This search looks for the strain along [001] under uniaxial stress at which Al4GaAs5 (Cm) reaches a volume per atom of 22.57 Å³, within 0.02 Å³. I ran the calculations with r2SCAN in VASP 6.6.1. The available settings are limited to -3, -2, -1 and 0 %, and I have no runs at any other value.

I started at 0 % and obtained 22.85 Å³. The value so far is too high. Since stretching a crystal usually gives it more volume, I moved to -2 %, which gave 22.57 Å³. The result lies within the tolerance of the target, so no further runs are needed.